## Tuning the mean nearest-neighbour distance of Ba3ZrTi2O9 (P4/mmm) by shear strain between [100] and [001]

Exercise: at which shear strain between [100] and [001] does the mean nearest-neighbour distance of Ba3ZrTi2O9 (P4/mmm) reach 2.148 Å, within 0.001 Å? We answer this with PBEsol calculations in the unnamed plane-wave code. Consider only 0, +1.5, +3 and +4.5 %, since runs at any other setting are not possible here.

The first run, at 0 %, gives 2.156 Å. The first value is too high, and it was obtained at an end of the range. Only one direction is left. Setting +3 % gives 2.148 Å. Since this agrees with the target 2.148 Å within the tolerance, the search stops here.